**Looking for a target band gap among crystals that contain nitrogen**

Using LDA in ABINIT 10.8.3, we calculate the band gap of 10 crystals that contain nitrogen one by one until one comes within 0.10 eV of 0.56 eV. The crystal structures had been relaxed with PBEsol before these calculations. Known mean atomic mass of the candidates:

| candidate | mean atomic mass (u) |
|---|---|
| Ga3InN4 (Pmn2_1) | 47.50 |
| InAlN2 (I-42d) | 42.45 |
| Al2GaN3 (P-3m1) | 27.62 |
| HfN (WC type) | 96.25 |
| GaN (wurtzite) | 41.87 |
| Mg2CdN2 (P-3m1) | 37.81 |
| YAl2N3 (Immm) | 30.82 |
| AlIn3N4 (P-43m) | 53.43 |
| NbWCN (P3m1) | 75.69 |
| AlB2N3 (P3m1) | 15.10 |

For crystals that contain nitrogen, earlier results suggest that the mean atomic mass and the band gap tend to move in opposite directions: a higher mean atomic mass mostly means a smaller band gap. That guides which candidate to try.

We start with AlB2N3, which gives 3.48 eV. That is too high, so we pick a crystal with a higher mean atomic mass next: NbWCN, whose mean atomic mass is 75.69 u. It gives 0.00 eV. To bring the value up, we choose a crystal with a lower mean atomic mass, namely AlIn3N4 (53.43 u). The result is 0.56 eV. The result falls inside the tolerance, so this crystal is the one we were after.